Which of 16 crystals of space group P4/mmm that contain sulfur has a density of 5.686 g/cm³, within 0.200 g/cm³? I calculated the density for one candidate at a time, using PET-OMAD-S in UPET. Each candidate's mean atomic mass is known beforehand and listed here.

```
candidate   mean atomic mass (u)
PbSnS2                     97.51
Li4SeS                     23.13
Mg4Te2SeS                  57.93
SrPbS2                     89.73
LaTiSO2                    50.17
SiH2S                      15.54
ZnHgS2                     82.52
WSO6                       38.99
WS2O                       65.99
LaPbS2                    102.56
Hg2TeS                    140.21
Pb2TeS                    143.51
Cd2TeS                     96.12
CaSn3Se2S2                 77.28
Ge2SeS                     64.07
ZrTi2PbS6                  58.65
```

The choice of candidates rests on earlier results for crystals of space group P4/mmm that contain sulfur: those with a higher mean atomic mass mostly have a higher density.

1. The search begins with Pb2TeS, whose density is 7.952 g/cm³.
2. The result is above the target, so I took LaPbS2, with a lower mean atomic mass of 102.56 u. It gives 6.779 g/cm³.
3. The last two results give a linear estimate of about 64.40 u for the mean atomic mass. Among the remaining candidates, Ge2SeS is nearest at 64.07 u. It gives 5.246 g/cm³.
4. A linear estimate through the last two results puts the mean atomic mass at about 75.12 u. The nearest remaining crystal, CaSn3Se2S2 at 77.28 u, gives 5.172 g/cm³.
5. Against the rule of thumb, CaSn3Se2S2 moved the value away from the target. The mean atomic mass evidently does not decide alone. I continued from there. Since the value is too low, the next choice is SrPbS2, whose mean atomic mass is higher at 89.73 u. The result is 5.688 g/cm³.

This is the crystal I was looking for, so the search ends here.